The question is which share of Si replaced by C brings the density of Si3Ge (P-4m2) to 4.1 g/cm³ within 0.1 g/cm³. It is answered by runs with PBEsol in GPAW. Runs are possible only at 0, 33.3, 50, 83.3 and 100 %.

The search begins at 0 %, which gives 3.1 g/cm³. The first run used an end setting. Its result is too low. So the remaining candidates all lie on one side. The run at 33.3 % comes next. It yields 3.8 g/cm³. Joined by a straight line, the last two runs reach the target at about 48 %. So the next run is at 50 %, the nearest setting available. It gives 4.2 g/cm³. This matches the target of 4.1 g/cm³ within the tolerance. The search stops here.

The runs, in the order in which they were made, are as follows.

| share replaced (%) | density (g/cm³) |
|---|---|
| 0 | 3.1 |
| 33.3 | 3.8 |
| 50 | 4.2 |